The aim here is to find the pressure at which BaS (rock salt) attains a minimum direct gap of 2.41 eV, to within 0.01 eV. The answer comes from calculations with PBE, run in CP2K 2026.2. Within this study, a crystal can be computed at 0, 1, 2 and 3 GPa only.

A first calculation at 0 GPa yields 2.52 eV. Since the first run already used an extreme setting and its result came out too high, there was no choice about the direction of the next step. That step was 1 GPa, with a result of 2.46 eV.

A linear estimate from the two most recent results points to roughly 1.8 GPa. The closest setting that can be used is 2 GPa, and it yields 2.41 eV. The value is acceptably close to 2.41 eV, and no further runs are required.

All runs mentioned in the preceding account appear in the table below, listed in the order in which they were performed.

| pressure (GPa) | minimum direct gap (eV) |
|---|---|
| 0 | 2.52 |
| 1 | 2.46 |
| 2 | 2.41 |